# Finding the biaxial strain in the (100) plane that gives In3Ni4Ag3 (P2/m) a target volume per atom

We look for the biaxial strain in the (100) plane at which In3Ni4Ag3 (P2/m) has a volume per atom of 17.61 Å³, within 0.03 Å³, using PBE calculations in SIESTA. Calculations are available only at the following settings: 0, +0.75, +1.5 and +2.25 %.

At 0 %, the result is 17.46 Å³. So far the result is too low. It is known that stretching a crystal usually gives it more volume. The search therefore continues with +1.5 % and obtains 17.80 Å³. The last two runs, joined by a straight line, point to about +0.66 %. The run at +0.75 %, the nearest setting, gives 17.63 Å³. The result is close enough to the target of 17.61 Å³, and the search stops here.